### Setting the density of Al2Ga2InP5 (I-4m2) by biaxial strain in the (001) plane

Target: a density of 3.572 g/cm³ for Al2Ga2InP5 (I-4m2), within 0.009 g/cm³. Setting: biaxial strain in the (001) plane. Method: PET-OMat-S in UPET 0.3.1. For this, the options are -4.5, -3, -1.5 and 0 %, with nothing outside that list.

The search opens with a run at 0 %. The result is 3.511 g/cm³.

The value so far is too low. Since stretching a crystal usually lowers its density, the next run uses -1.5 %, which gives 3.569 g/cm³. Close enough to 3.572 g/cm³, so no further runs are needed.